# ZrSnSe4 (P-4m2): lattice parameter c against pressure

We look for the pressure at which ZrSnSe4 (P-4m2) has a lattice parameter c of 6.919 Å. A deviation of up to 0.010 Å is accepted. Each run is a PET-OMAD-S calculation with UPET. The list of possible settings is fixed: 0, 1, 2, 3 and 4 GPa. Runs at other settings are not possible.

Run 1 is at 0 GPa and gives 7.063 Å. So far the result is too high. From physics, pressure usually shortens the lattice parameters. The next setting is chosen on the side this points to. 2 GPa gives 6.946 Å. The direction was right, but the step was too small. The next run is at 4 GPa, and it gives 6.853 Å. A straight line through the last two points hits the target near 2.6 GPa. Running at 3 GPa, the closest setting, gives 6.897 Å. None of the available settings hits the target of 6.919 Å. It sits between the results for the adjacent settings 2 GPa and 3 GPa. Both are outside the tolerance. Of the two, 3 GPa is closer, with 6.897 Å. Linear interpolation reaches the target at about 2.6 GPa.